Calculations with PBEsol in VASP were used to find the pressure that brought the density of ZnSe (zinc blende) to 5.38 g/cm³, within 0.02 g/cm³. We could run the calculations at 0, 1, 2 and 4 GPa, and at no other settings.

The series began at 4 GPa, with a result of 5.65 g/cm³. Since the value was too high and pressure raises the density, the setting was moved to 2 GPa. That run gave 5.50 g/cm³.

The last two results, joined by a straight line, put the target near 0.4 GPa. The next run was at 0 GPa, the closest available, and gave 5.35 g/cm³. Between 0 GPa and 2 GPa the result crossed the target, so 1 GPa was tried next, giving 5.43 g/cm³. The search ended without a match. The target, 5.38 g/cm³, lay between the results for 0 GPa and 1 GPa, two neighbouring settings, yet both missed it by more than the tolerance. 0 GPa came closest at 5.35 g/cm³. Linear interpolation put the target at roughly 0.4 GPa.

All runs described above are listed below in the order they were made.

\begin{tabular}{lr}
\hline
pressure (GPa) & density (g/cm³) \\
\hline
4 & 5.65 \\
2 & 5.50 \\
0 & 5.35 \\
1 & 5.43 \\
\hline
\end{tabular}